**Matching a set maximum zone-centre phonon frequency without LO shift within a group of crystals that contain hafnium**

A maximum zone-centre phonon frequency without LO shift of 520.00 cm⁻¹, within 20.00 cm⁻¹, is sought among 16 crystals that contain hafnium. Candidates are calculated one after another with PET-OMAD-S in UPET. The mean atomic mass of each candidate is already known. It is listed below.

| candidate | mean atomic mass (u) |
|---|---|
| HfTiN2 (P-6m2) | 63.6 |
| Hf3Ge3N8 (R3) | 61.8 |
| Zr3Hf5N8 (Cm) | 79.9 |
| HfSi2SnC2 (Imm2) | 62.9 |
| ZrHfSiGe (Pmm2) | 92.6 |
| ZrHf (WC type) | 134.9 |
| HfNb2C3 (C2/m) | 66.7 |
| HfSn5N8 (F-43m) | 63.1 |
| HfV2CN2 (P3m1) | 53.4 |
| Hf2TiC3 (Immm) | 73.5 |
| HfC (rock salt) | 95.3 |
| HfTaC2 (P-6m2) | 95.9 |
| Zr2HfN3 (I4/mmm) | 67.2 |
| ZrHf3N4 (P-6m2) | 85.3 |
| HfRhSiP (P4/nmm) | 85.1 |
| Hf3C2N (Immm) | 95.6 |

Among crystals that contain hafnium, a higher mean atomic mass mostly goes with a lower maximum zone-centre phonon frequency without LO shift, according to earlier results. The search made use of this.

The first candidate is HfV2CN2. Its maximum zone-centre phonon frequency without LO shift is 681.31 cm⁻¹. The value is too high. The search moves to a higher mean atomic mass. Zr2HfN3, with 67.2 u, gives 520.01 cm⁻¹. This crystal is therefore the one sought.